We look for the biaxial strain in the (11-20) plane at which the volume per atom of Ga4InSb4As (R3m) reaches 29.26 Å³ within 0.03 Å³, and answer this with PET-MAD-S 1.6 calculations in UPET. The available settings are -0.5, 0, +0.5 and +1 %, and no others.

At 0 %, the first run yields 28.87 Å³. The current result is too low. It is known that stretching a crystal usually gives it more volume. The search accordingly steps to +0.5 %, where the value becomes 29.06 Å³.

From a linear estimate through the last two runs, the target lies at about +1.03 %. The closest setting we can use is +1 %, which gives 29.26 Å³. This value, 29.26 Å³ at +1 %, falls within the tolerance, so three runs suffice to reach 29.26 Å³.